This search looked among 10 crystals of space group P3m1 that contain sulfur for one with a maximum zone-centre phonon frequency without LO shift of 373.89 cm⁻¹, within 4.00 cm⁻¹. Candidates were calculated one after another using PBE in the unnamed code. For each candidate, the volume per atom from earlier calculations is given here.

| candidate | volume per atom (Å³) |
|---|---|
| Cd3TeS2 | 29.20 |
| Cd3Sn3Se5S | 32.91 |
| Be2CdHgS4 | 19.89 |
| CdS | 26.02 |
| Cd2Hg2SeS3 | 27.39 |
| Mg2Cd4TeS5 | 26.68 |
| Mg3HgSeS3 | 24.96 |
| Zn7CdS8 | 20.85 |
| ZnCuS2 | 18.93 |
| Zn3Cd3Se5S | 25.97 |

Earlier results for crystals of space group P3m1 that contain sulfur showed that those with a larger volume per atom mostly had a lower maximum zone-centre phonon frequency without LO shift. This guided the choice of candidates.

The first calculation, for Be2CdHgS4, gave a maximum zone-centre phonon frequency without LO shift of 621.79 cm⁻¹.

The value exceeded the target, so the search moved to a larger volume per atom, taking Cd3TeS2 (29.20 Å³). It gave 272.56 cm⁻¹.

A linear estimate from the last two results placed the target near a volume per atom of 26.50 Å³. The closest remaining candidate was Mg2Cd4TeS5, at 26.68 Å³, which gave 373.43 cm⁻¹.

This crystal satisfied the target within the tolerance, and no further candidates were checked.